Aim: find which of 9 crystals with the rock-salt structure reaches a maximum atomic spin moment of 3.8 μB, give or take 0.1 μB. Method PBE, program VASP, one crystal at a time. From earlier calculations I already have the mean nearest-neighbour distance of each candidate:

| candidate | mean nearest-neighbour distance (Å) |
|---|---|
| NdTe | 3.2222 |
| NdO | 2.5173 |
| EuSe | 3.0482 |
| CrC | 2.0320 |
| NdS | 2.8912 |
| HoP | 2.8226 |
| NdSe | 3.0165 |
| ErSb | 3.1222 |
| VO | 2.1259 |

Earlier results for crystals with the rock-salt structure show that those with a larger mean nearest-neighbour distance mostly have a larger maximum atomic spin moment. I use this to choose the next candidate.

I start with NdO: 3.2 μB.

The result is too low. Next is HoP, with a mean nearest-neighbour distance of 2.8226 Å, which is larger. It gives 3.8 μB.

That is the one. I stop here.